### The volume per atom of crystals that contain lithium: a search for a target value

There are 12 crystals that contain lithium to choose from. The aim is a volume per atom of 13.0 Å³, within 0.6 Å³. Candidates are calculated one after the other with r2SCAN+D3(BJ) in the unnamed code. Below, the candidates appear with their known mean atomic mass.

```json
[
  {"candidate": "LiAsI4 (C2/m)", "mean atomic mass (u)": 98.2},
  {"candidate": "LiInAuSn (F-43m)", "mean atomic mass (u)": 109.4},
  {"candidate": "Li2Se (antifluorite)", "mean atomic mass (u)": 31.0},
  {"candidate": "Li2SO4 (P2_1/c)", "mean atomic mass (u)": 15.7},
  {"candidate": "LiOsO3 (R-3c)", "mean atomic mass (u)": 49.0},
  {"candidate": "LiNbO3 (R-3)", "mean atomic mass (u)": 29.6},
  {"candidate": "LiAsBr4 (C2/m)", "mean atomic mass (u)": 66.9},
  {"candidate": "LiScO2 (R-3m)", "mean atomic mass (u)": 21.0},
  {"candidate": "LiBiO2 (P-6m2)", "mean atomic mass (u)": 62.0},
  {"candidate": "LiPO2 (P3m1)", "mean atomic mass (u)": 17.5},
  {"candidate": "LiGa2AgSe4 (I-4)", "mean atomic mass (u)": 71.3},
  {"candidate": "LiAsO2 (P3m1)", "mean atomic mass (u)": 28.5}
]
```

For crystals that contain lithium, earlier results indicate that the mean atomic mass and the volume per atom tend to rise together. This informs which candidate to try.

The starting candidate is Li2SO4. The value obtained is 11.4 Å³. This is too low. The next candidate should have a higher mean atomic mass. We take LiPO2, with a mean atomic mass of 17.5 u. It gives 11.8 Å³. Too low. We move to a higher mean atomic mass and select LiScO2, with 21.0 u. There the value is 12.3 Å³. The result lies below the target. We therefore turn to a crystal with a higher mean atomic mass: LiAsO2, at 28.5 u. Its value is 12.8 Å³. The search is complete after four runs. This is the crystal sought.